The pressure at which the mean nearest-neighbour distance of Al2Ga2AsP3 (Pm) equals 2.373 Å, to within 0.001 Å, is found by calculations in UPET with PET-MAD-S 1.6. The set of settings for which results can be obtained is limited to 0, 0.5, 1, 1.5 and 2 GPa.

A first calculation at 0 GPa returns 2.377 Å. With the value too high, the next setting is chosen on the side indicated by physics: pressure usually brings the atoms closer together. This gives 1 GPa, with the result 2.367 Å.

A line through the last two points meets the target at about 0.40 GPa. The run at 0.5 GPa, the nearest setting, yields 2.372 Å. The result lies within the tolerance, and the search stops here, after three runs.